# Setting the mean nearest-neighbour distance of B2PN (P3m1) through the strain along [0001] under uniaxial stress

The task was to find, by calculation with GFN1-xTB in tblite, the strain along [0001] under uniaxial stress at which B2PN (P3m1) has a mean nearest-neighbour distance of 1.708 Å within 0.001 Å. Keep in mind that we can run it at 0, +1, +2 and +3 %, and at no other setting.

The first setting tried was 0 %, and it gave 1.704 Å. The value so far is too low. Since stretching a crystal usually moves its atoms apart, the next setting belongs on the side that corrects this, so I tried +2 %, which gives 1.716 Å.

A linear estimate from the last two runs gives about +0.7 %. The next run was therefore at +1 %, the nearest available setting, with a result of 1.710 Å. So no available setting works here. The results for the neighbouring settings 0 % and +1 % bracket 1.708 Å, but both miss the tolerance. +1 % is the closer one, giving 1.710 Å. If we join the two results with a straight line, it reaches 1.708 Å at about +0.7 %.